### Looking through crystals that contain gallium for a set maximum zone-centre phonon frequency without LO shift

The task is to find, among 10 crystals that contain gallium, one with a maximum zone-centre phonon frequency without LO shift of 296.93 cm⁻¹, give or take 20.00 cm⁻¹. Each candidate is calculated in turn with PBEsol+D3(BJ) in GPAW 26.7.0.

Previous work has computed the volume per atom for each candidate. The table collects these values.

| candidate | structure | volume per atom (Å³) |
|---|---|---|
| LiGa3 | Cu3Au type | 15.357 |
| GaIn3N4 | P-43m | 14.206 |
| GaBP2 | R3m | 15.551 |
| GaInP2 | P3m1 | 22.304 |
| Ga2AsP | P-4m2 | 21.220 |
| Al2GaP3 | P3m1 | 20.082 |
| GaAs | wurtzite | 22.368 |
| Ga4Te2SeS | P3m1 | 25.036 |
| SrGa2 | P6/mmm | 24.239 |
| GaSb | wurtzite | 27.565 |

In earlier results for crystals that contain gallium, those with a larger volume per atom mostly had a lower maximum zone-centre phonon frequency without LO shift. This rule shapes which candidate comes next.

The search opens with GaBP2. Its maximum zone-centre phonon frequency without LO shift is 734.94 cm⁻¹. This is above the target. A candidate with a larger volume per atom should help, and Ga4Te2SeS has one, at 25.036 Å³. Its result is 309.09 cm⁻¹. This crystal matches 296.93 cm⁻¹ closely enough. The search is over.